Calculations with PBE0@PBE in GPAW seek the biaxial strain in the (001) plane at which the minimum direct gap of ZnS (zinc blende) equals 4.03 eV, within 0.01 eV. The geometries come from an earlier relaxation with PBEsol. The possible settings are -0.8, 0, +0.8 and +1.6 %. Values between them were not calculated.

The first run is made at 0 %. The result is 4.17 eV. The value is above the target. The direction is not yet known, so a second run follows at +1.6 %. The result is 4.02 eV. The value is within the tolerance of the target, so the search stopped.